Question: at which pressure does the lattice parameter c of Ge2BiSb3Te8 (Cm) reach 7.36 Å, within 0.01 Å? Answered with PBE calculations in VASP. Only the settings 0, 1.5, 3 and 4.5 GPa are open for runs.

Starting at 0 GPa, the result is 7.53 Å. So far the result is too high. Because pressure usually shortens the lattice parameters, the search moves to 1.5 GPa. The result there is 7.49 Å. The last step moved toward the target but fell short, so 4.5 GPa is next. It gives 7.36 Å. This meets the target within the tolerance, and no further runs are needed.